The goal is an entropy at 298 K of 27.2 J/(K·mol of atoms), within 0.3 J/(K·mol of atoms). The candidates are 9 crystals of space group I4/mmm. We calculate them one after the other with PET-OMAD-S, using UPET 0.3.1.

Below is the mean atomic mass of each candidate. These values are already known.

| candidate | mean atomic mass (u) |
|---|---|
| Nb2Mo | 93.9 |
| YAu2 | 160.9 |
| LaOs2Si2 | 115.1 |
| V2Sn | 73.5 |
| SrCo2Si2 | 52.3 |
| WSi2 | 80.0 |
| CaRu2As2 | 78.4 |
| LuCu2Si2 | 71.6 |
| KRh2P2 | 61.4 |

Among crystals of space group I4/mmm, the entropy at 298 K is mostly higher where the mean atomic mass is higher. This is known from earlier results. We choose candidates with it in mind.

Candidate 1 is Nb2Mo. We get an entropy at 298 K of 31.5 J/(K·mol of atoms). The result is too high, so we go to a lower mean atomic mass. The next candidate is LuCu2Si2 (mean atomic mass 71.6 u). We get 31.0 J/(K·mol of atoms). The value is above the target. So the next crystal should have a lower mean atomic mass. SrCo2Si2 has 52.3 u, and it gives 25.1 J/(K·mol of atoms). A straight line through the last two results puts the target at a mean atomic mass of about 59.2 u. Of the crystals left, KRh2P2 comes nearest, with 61.4 u. It gives 28.7 J/(K·mol of atoms). The target was 27.2 J/(K·mol of atoms). Based on the results and the rule behind the search, the mean atomic mass of the wanted crystal should lie between 52.3 u and 61.4 u. No candidate left to try has a mean atomic mass there. The nearest value came from KRh2P2: 28.7 J/(K·mol of atoms).